The task is to find the biaxial strain in the (001) plane at which Mn3Co3Pt2 (P4mm) has an in-plane stress of 1.9 GPa. A deviation of 0.4 GPa is allowed. Each run uses MACE-MPA-0 in MACE 0.3.16. The runs are limited to -2, -1, +1 and +2 %.

The first setting tried is +2 %. It yields 3.2 GPa. Our value is too high. It is known that more stretching needs more tensile stress. This points to -1 % as the next setting. With -1 %, the value is -1.9 GPa. A straight line through the last two runs reaches the target at about +1.2 %. The nearest available setting is +1 %. It gives 1.7 GPa. This result matches 1.9 GPa within the tolerance. So the search is complete.